For LiBiO3 (R-3c), the pressure giving a minimum direct gap of 1.875 eV, within 0.020 eV, is located through HSE06+D3(BJ) calculations in the unnamed code. Before the calculations, each structure was relaxed with PBEsol. Only the following settings are available for runs: 0, 2, 4 and 8 GPa.

A first calculation at 0 GPa yields 1.780 eV. The opening run at the end of the available range fell short of the target. With one side excluded, 4 GPa is tried next. It gives 1.955 eV.

From a straight line through the last two points, the target lies near 2.2 GPa. At 2 GPa, the nearest setting, the result is 1.869 eV. With this result inside the tolerance, the search ends. It took three runs.

For reference, the runs described above are tabulated below in chronological order.

| pressure (GPa) | minimum direct gap (eV) |
|---|---|
| 0 | 1.780 |
| 4 | 1.955 |
| 2 | 1.869 |